### Biaxial strain in the (001) plane required for a given in-plane stress of BaAsF (Cmcm)

At what biaxial strain in the (001) plane does the in-plane stress of BaAsF (Cmcm) equal 0.9 GPa to within 0.2 GPa? This is determined by PET-MAD-S 1.6 calculations in UPET 0.3.1. Runs can be performed at -2, -1, +1 and +2 %, and at no other setting.

The first run, at -2 %, gives -2.1 GPa. Present result: too low. Relevant relation: more stretching needs more tensile stress. Next setting: -1 %. Result at -1 %: -1.0 GPa.

Assuming a straight line through the last two results, the target lies near +0.7 %. The run is made at the closest available setting, +1 %, and gives 0.9 GPa. The result lies within the tolerance, so the search ends here.